The aim is to find, among 9 crystals that contain sulfur, one with a minimum direct gap of 3.73 eV (tolerance 0.10 eV). Candidates are calculated one by one using BLYP+D3 in SIESTA 5.4.2. For each candidate, the volume per atom is already known from earlier calculations and is given here.

| candidate | volume per atom (Å³) |
|---|---|
| MgCd5S6 (P3m1) | 25.269 |
| AlInCu2S4 (I-4) | 20.338 |
| MgS (rock salt) | 18.290 |
| GaIn3Se2S2 (R3m) | 28.047 |
| MgZn5S6 (P3m1) | 20.559 |
| CdS (P6_3mc) | 25.266 |
| MgS (P6_3mc) | 23.011 |
| ZnS (P6_3mc) | 19.641 |
| Mg2Zn2SeS3 (P3m1) | 22.306 |

Among crystals that contain sulfur, a larger volume per atom has mostly gone with a smaller minimum direct gap in earlier results. The search used this as a guide.

1. The first candidate is CdS, with a minimum direct gap of 1.20 eV.
2. With the result too low, the next choice is MgS (rock salt), which has a smaller volume per atom (18.290 Å³). The calculation gives 3.68 eV.

As this is close enough to the target of 3.73 eV, no further crystals were examined.